For Mg2GeO4 (spinel), the biaxial strain in the (001) plane giving a band gap of 3.85 eV, within 0.02 eV, is located through r2SCAN calculations in VASP 6.6.1. Geometries come from an earlier relaxation with PBEsol. The available settings are limited to 0, +0.75, +1.5 and +2.25 %. No other values can be run.

A first calculation at +0.75 % yields 3.97 eV. This is too high, and one run does not show which direction lowers it. A second run at +1.5 % gives 3.90 eV.

A straight line through the last two runs reaches the target near +2.04 %. The nearest available setting, +2.25 %, gives 3.82 eV. Look at +1.5 % and +2.25 %. No other setting lies between them. The target of 3.85 eV falls between their results. But both results miss the tolerance. So the search ends with +2.25 % as the closest, at 3.82 eV. Drawing a straight line between the two results gives about +1.97 %.